Finding the number of layers that gives MoS2 (R3m) a chosen minimum direct gap

At which number of layers does MoS2 (R3m) reach a minimum direct gap of 2.051 eV, within 0.020 eV? We answer this with HSE06 calculations in VASP. Structural relaxation was done separately, with PBE+D3(BJ). We can run at 1, 2, 3 and 5 layers only.

A first run at 1 layer returns 2.405 eV. Because the first run already sat at one end of the range and came out too high, the search can only move to one side. With 3 layers, the result is 2.240 eV. Still short of the target, though in the right direction, we continue to 5 layers and get 2.052 eV. This lies within the tolerance of the target, so the search ends after three runs.